This search looks for the strain along [0001] under uniaxial stress that brings the transverse strain of Si3GeO8 (P3) to -0.31 %, to within 0.06 %, using PBEsol calculations in VASP. The set of permitted settings is limited to -1.6, -0.8, +0.8 and +1.6 %.

A first calculation at -1.6 % gives 0.63 %. The result is too high, and because a crystal that is stretched in one direction usually shrinks across it, the search moves to +0.8 %. This run gives -0.31 %. With this result inside the tolerance, the workflow finishes after two runs.